Which of 10 crystals that contain zinc has a band gap of 3.42 eV, within 0.09 eV? The band gap is calculated with PBE0 in VASP 6.6.1, one candidate at a time. Prior to these calculations, all structures were relaxed using r2SCAN. For each candidate, the mean atomic mass is available in advance, as shown below.

| candidate | structure | mean atomic mass (u) |
|---|---|---|
| ZnSe | P4_2/mnm | 72 |
| ZnCd2Hg3Te3S3 | Cm | 114 |
| Mg3ZnCd2O6 | Pm | 38 |
| Zn4CdS5 | R3m | 53 |
| Mg3ZnO4 | P-43m | 25 |
| Zn6Se5S | R3 | 68 |
| Mg3ZnTe4 | P-43m | 81 |
| ZnSiSbAs | I2_12_12_1 | 73 |
| Zn2AlAgS4 | I-42m | 49 |
| ZnSnP2 | I-42d | 62 |

Earlier results for crystals that contain zinc show that a higher mean atomic mass mostly goes with a smaller band gap. This is used to guide the choice of candidates.

For Zn2AlAgS4, the first candidate, a band gap of 3.76 eV is calculated. The value exceeds the target. Next, Zn4CdS5 is chosen for its higher mean atomic mass (53 u), and 3.41 eV is obtained. This crystal is accordingly taken as the one that was looked for, and no further crystals are examined.